The aim is to find the biaxial strain in the (010) plane that brings the density of InBr (Cmcm) to 5.440 g/cm³ with a tolerance of 0.010 g/cm³. Calculations are carried out at the PBEsol level in VASP. The search is restricted to the discrete settings -4.5, -3, -1.5 and 0 %.

Starting at -4.5 %, we obtain 5.595 g/cm³. The present value is too high. Because stretching a crystal usually lowers its density, the appropriate next setting is -3 %, and this yields 5.522 g/cm³.

The last two runs, joined by a straight line, indicate a setting of about -1.3 %. The nearest available choice is -1.5 %, returning 5.435 g/cm³. Agreement with 5.440 g/cm³ is thus achieved within the tolerance, concluding the search after three runs.